Among 12 crystals that contain barium, one with a formation energy of -0.93 eV/atom, within 0.10 eV/atom, is sought. Candidates are calculated one at a time with PBE in GPAW. Known values of volume per atom from earlier calculations:

```
candidate           volume per atom (Å³)
BaSi2 (CdI2 type)                  25.76
Ba2ZnBi2 (Ibam)                    38.63
BaSrF4 (Pmn2_1)                    17.23
BaCr2As2 (I4/mmm)                  21.74
Ba2ZrSnO6 (P4/mmm)                 14.81
BaCaTa2O6 (I-42m)                  13.52
BaLi2Se2 (I4/mmm)                  23.54
BaLaAl2Ge2 (Pmm2)                  26.06
Ba3Zr2TiO9 (P-3m1)                 14.36
BaCd2SeC (P3m1)                    24.27
BaSrAl8 (C2/m)                     23.14
BaTlSiH (P3m1)                     24.50
```

In earlier results for crystals that contain barium, volume per atom and formation energy mostly rise together, a larger volume per atom coming with a higher formation energy. The next candidate is chosen accordingly. Calculated first, BaSrAl8 gives -0.23 eV/atom. The value is too high, so BaCr2As2 is tried next for its smaller volume per atom of 21.74 Å³. It gives -0.51 eV/atom. This is more than the target, which points toward a smaller volume per atom. BaSrF4, with 17.23 Å³, gives -3.83 eV/atom. For a target of -0.93 eV/atom, the search rule and the results so far narrow the volume per atom to between 17.23 Å³ and 21.74 Å³. No untried candidate lies in this interval, so the search stops here. The closest result remains -0.51 eV/atom, for BaCr2As2.